# Tuning the biaxial strain in the (10-10) plane to reach a chosen in-plane stress in Ga2AsN (P3m1)

Take Ga2AsN (P3m1). We change its biaxial strain in the (10-10) plane until the in-plane stress is 0.8 GPa, within 0.2 GPa. The calculations are PET-OMAD-S, done in UPET 0.3.1. There are runs at -1, -0.5, +0.5 and +1 %. Those are the only settings we can use.

At -1 %, the first run gives -1.5 GPa. Right now we are too low. From physics, more stretching needs more tensile stress. So the next run should use +0.5 %. That run gives 0.8 GPa. That result falls inside the tolerance. The search ends here, with two runs in total.